Target density for Pd2Pt (I4/mmm): search over strain along [100] under uniaxial stress

For Pd2Pt (I4/mmm), the strain along [100] under uniaxial stress giving a density of 14.48 g/cm³ within 0.01 g/cm³ is located by calculations with SevenNet-0 in SevenNet 0.13.0. Calculations are available only at the following settings: -2, -1, 0, +1 and +2 %.

A first calculation at 0 % gives 14.53 g/cm³.

It is known that stretching a crystal usually lowers its density. As the value was too high, the search moved to +2 %, and the result was 14.47 g/cm³. The result agrees with the target of 14.48 g/cm³ within the tolerance, so no further runs were made.